Among 12 crystals of three elements, I looked for one with a density of 10.91 g/cm³, within 0.30 g/cm³, calculating one at a time with MACE-MPA-0 in MACE. Below is the mean atomic mass of each candidate, which was known beforehand.

```
candidate     structure  mean atomic mass (u)
GeSnSe4             I-4                 84.54
Cu2GeO2            C2/c                 46.34
IrSbTe           Pca2_1                147.19
SrSnO3           P4/mbm                 50.87
Ta3AlRu2         P4/mmm                128.66
Co3Cu3Sn2          Pmm2                 75.61
ZrRu6Si6         P6/mmm                 66.63
YPtBi      half-Heusler                164.32
Al2CoPt          P4/mmm                 76.99
SnCN2          P6_3/mmc                 39.68
TiTaSi2           P-6m2                 71.25
Cr3CN2            P-3m1                 32.67
```

To choose, I relied on what earlier results show for crystals of three elements: where the mean atomic mass is higher, the density is mostly higher too.

1. The first candidate was Co3Cu3Sn2, and its density came out as 9.30 g/cm³.
2. Since the result was too low, I moved to a crystal with a higher mean atomic mass, GeSnSe4 (84.54 u), and got 4.54 g/cm³.
3. For GeSnSe4 the result went the opposite way from what the mean atomic mass suggested, so the mean atomic mass is not the only factor. With the result too low, YPtBi came next because of its higher mean atomic mass (164.32 u). It gave 10.71 g/cm³.

That matches the target of 10.91 g/cm³, so the search among the crystals ended here after three runs.